Finding the pressure at which Ge4Te2SeS (C2/m) reaches a target lattice parameter c

At which pressure does the lattice parameter c of Ge4Te2SeS (C2/m) reach 6.8969 Å, within 0.0050 Å? Runs with LDA in CP2K answer this. Only the settings 0, 1, 2 and 3 GPa are available for calculation, and no values in between can be run.

A first run at 0 GPa yields 6.9327 Å. It is known that pressure usually shortens the lattice parameters. Because the current value is too high, the next run used 2 GPa and obtained 6.8675 Å. Drawing a straight line through the last two results puts the target near 1.1 GPa. The run at 1 GPa, the nearest setting, gives 6.8993 Å. Since the result is within the tolerance, the search ends.